## A crystal with a chosen maximum atomic spin moment among films with (0001) faces

Among 8 films with (0001) faces, we search for a maximum atomic spin moment of 0.866 μB, with a tolerance of 0.070 μB. The maximum atomic spin moment is calculated for one candidate after another, with LDA in GPAW.

We already have the density of states near the Fermi level for each candidate from earlier calculations. Here they are.

```
candidate    crystal structure                     film  DOS within 0.2 eV of the Fermi level (states/eV per atom)
Li2Mn(0001)                  –  15 Å, Mn at the surface                                                        0.8
Mn3Ga(0001)           P6_3/mmc                    6.1 Å                                                        1.3
MnW3(0001)                R-3m                    3.6 Å                                                        1.1
NiCu(0001)                   –   8 Å, Cu at the surface                                                        1.2
NiPd(0001)                   –   8 Å, Pd at the surface                                                        1.4
Ni(0001)                     –   8 Å, Ni at the surface                                                        1.9
FeNi(0001)                   –   8 Å, Fe at the surface                                                        1.1
Fe3Ge(0001)           P6_3/mmc                    8.1 Å                                                        1.2
```

The choice was guided by earlier results for films with (0001) faces. In that group, those with a higher density of states near the Fermi level mostly have a smaller maximum atomic spin moment.

The search begins with NiPd(0001). Its maximum atomic spin moment is 0.769 μB.

That value is too low. We move to a lower density of states near the Fermi level and take Mn3Ga(0001), whose density of states near the Fermi level is 1.3 states/eV per atom. The result is 0.270 μB.

For Mn3Ga(0001), the result went the wrong way. The rule of thumb does not hold here. The density of states near the Fermi level alone does not decide the result. The search goes on. Since the result is too low, we look for a lower density of states near the Fermi level. MnW3(0001) has 1.1 states/eV per atom. Its result is 0.832 μB.

It meets the target within the tolerance. The search needed three runs to find this crystal.